The question is which of 10 crystals that contain aluminium has a Fermi velocity of 1.92 ×10⁵ m/s within 0.30 ×10⁵ m/s. To answer it, we calculate the Fermi velocity with PBE+D3(BJ) in VASP 6.6.1, taking the candidates one by one.

From earlier calculations we already know the mean nearest-neighbour distance of each candidate, as listed in the following table.

```
candidate,structure,mean nearest-neighbour distance (Å)
AlAgSeO,R3m,2.318
AlCuSeO,R3m,2.188
AlAu2,I4/mmm,2.717
AlAuPCl,R3m,2.501
Al3Ag,P-3m1,2.814
Al3Au,Fm-3m,2.777
AlCuO2,P4/mmm,1.958
AlAuNCl,R3m,2.085
NaAlSeO,Pmm2,2.140
AlAuPI,R3m,2.625
```

Within crystals that contain aluminium, earlier results show that a higher Fermi velocity is mostly found together with a larger mean nearest-neighbour distance, and we let this guide the choice. For the first candidate, NaAlSeO, the Fermi velocity comes to 5.27 ×10⁵ m/s. This is too high, so a crystal with a smaller mean nearest-neighbour distance is chosen next: AlCuO2, with a mean nearest-neighbour distance of 1.958 Å. It gives 1.79 ×10⁵ m/s. That falls within the tolerance, so the search ends here with this crystal after two runs.